Calculations with PBEsol in Quantum ESPRESSO are made for one candidate after another, to find which of 10 films that contain phosphorus has an ionisation energy of 5.08 eV within 0.02 eV. From earlier calculations, the candidates have the following values of band gap.

| candidate | crystal structure | film | band gap (eV) |
|---|---|---|---|
| Al2B3P5(010) | Cm | 5.1 Å | 0.15 |
| AlGa3As3P(010) | Cm | 4.0 Å | 1.65 |
| Ga3InAs2P2(010) | Cm | 6.0 Å | 0.30 |
| Be3Si3AsP5(11-20) | – | 11 Å, As at the surface | 0.17 |
| Mg2Be4P3N(010) | Cm | 7.0 Å | 1.40 |
| AlGaInP3(010) | Cm | 5.9 Å | 0.50 |
| AlGa4P5(100) | I-4m2 | 7.7 Å | 1.15 |
| AlGa2InP4(010) | Cm | 7.8 Å | 1.67 |
| Al2GaInSb2P2(010) | Cm | 6.2 Å | 0.51 |
| Na3PS4(001) | – | 14 Å, S at the surface | 2.37 |

Among films that contain phosphorus, a larger band gap has in earlier results mostly gone with a higher ionisation energy. The search makes use of this.

1. First, AlGaInP3(010) is calculated, giving 5.46 eV.
2. The result exceeds the target, so the search turns to a smaller band gap. With Al2B3P5(010), whose band gap is 0.15 eV, the value is 5.09 eV.

This crystal is the one sought, and the search ends here.